### Crystals of three elements screened for a target mean nearest-neighbour distance

Among 10 crystals of three elements, the task is to find one with a mean nearest-neighbour distance of 2.071 Å, within 0.030 Å. The mean nearest-neighbour distance is calculated with PET-OMat-S+D3(BJ) in UPET, one candidate at a time. The known mean atomic mass of all candidates is listed below.

| candidate | structure | mean atomic mass (u) |
|---|---|---|
| NaMgF3 | Pnma | 20.9 |
| H4SeC7 | Pbca | 13.9 |
| BaPbO3 | Imma | 78.5 |
| MoSnS4 | P-6m2 | 57.1 |
| LiAlO2 | I-42d | 16.5 |
| GeSbTe3 | R-3 | 115.4 |
| Ga3Sb2As | I-4m2 | 87.9 |
| SbSeBr | Pnma | 93.5 |
| TaVO4 | R-3m | 49.3 |
| Ga2InN3 | C222 | 49.4 |

Among crystals of three elements, a higher mean atomic mass has mostly gone together with a larger mean nearest-neighbour distance in earlier results, and the search uses this to choose the next candidate.

The search begins with H4SeC7. Its mean nearest-neighbour distance is 1.237 Å. That is too low. A candidate with a higher mean atomic mass is needed, so Ga3Sb2As (87.9 u) comes next and gives 2.573 Å. A straight line through the last two results puts the target at a mean atomic mass of about 60.1 u. Of the candidates left, MoSnS4 comes nearest, at 57.1 u, and it gives 2.499 Å. This is too high, so the next candidate has a lower mean atomic mass: NaMgF3, whose mean atomic mass is 20.9 u. It gives 2.054 Å. NaMgF3 meets the target with 2.054 Å, after four runs.